Here the biaxial strain in its plane serves as the setting to be tuned. The goal is a mean nearest-neighbour distance of 2.4325 Å for WS2 (single layer), within 0.0005 Å, as calculated with MACE-MPA-0 in MACE. Each calculation must use one of the settings 0, +1, +2 and +3 %. Settings outside this list are not available.

At +2 %, the result is 2.4392 Å. It is known that stretching a crystal usually moves its atoms apart. With the current value too high, this fixes the side on which the next setting lies. The run at +1 % gave 2.4358 Å. A linear estimate puts the target at roughly 0.0 %. The nearest setting, 0 %, gives 2.4328 Å. With this result, the target of 2.4325 Å is met within the tolerance. The search is complete.

The table that follows records each run in the sequence in which it was performed.

```
strain (%)  mean nearest-neighbour distance (Å)
2                                        2.4392
1                                        2.4358
0                                        2.4328
```